Among 14 crystals of three elements, a crystal with a minimum direct gap of 3.786 eV ± 0.200 eV is sought. Candidates are calculated one by one with G0W0@r2SCAN in VASP. All structures had been relaxed with PBEsol before these calculations. Known mean atomic mass of the candidates:

```
candidate                   mean atomic mass (u)
Ca2MgS3 (Immm)                                33
LiPbBr3 (cubic perovskite)                    91
HfSi5N8 (I-4)                                 31
LiTaO3 (R3c)                                  47
Si5GeN8 (I-4)                                 23
Al2BAs3 (Imm2)                                48
ZrSi5N8 (I-4)                                 25
LaSO (Cmce)                                   62
AgHS (Pmc2_1)                                 47
LiTaSe3 (R3c)                                 85
NaHS (Pmc2_1)                                 19
CsPbBr3 (cubic perovskite)                   116
Si3GeO8 (Cmmm)                                24
Ga2HgSe2 (C2/m)                              100
```

Earlier results for crystals of three elements show that those with a higher mean atomic mass mostly have a smaller minimum direct gap. This guides the choice of candidates.

The search begins with Ca2MgS3, for which the calculated minimum direct gap is 5.203 eV. Too high. Moving to a higher mean atomic mass, LaSO (62 u) is calculated next and gives 3.855 eV. This crystal satisfies the tolerance for the target value 3.786 eV, which ends the search after two runs.